## Finding the biaxial strain in the (001) plane that gives HfSnO4 (Cmmm) a target density

This search looks for the biaxial strain in the (001) plane at which HfSnO4 (Cmmm) reaches a density of 7.84 g/cm³, within 0.02 g/cm³. I ran the calculations with PET-OMat-S in UPET 0.3.1. Only the settings 0, +1, +2 and +3 % are open to me for calculations.

The first run, at 0 %, gave 7.88 g/cm³. The last value was too high. Because stretching a crystal usually lowers its density, I chose +1 % for the next run, and it gave 7.77 g/cm³. I found no setting that gives 7.84 g/cm³ within the tolerance. The settings 0 % and +1 % are adjacent, and their results lie on either side of the target without reaching it. Of the two, 0 % comes closest with 7.88 g/cm³. Interpolating linearly, the target would be reached at about +0.4 %.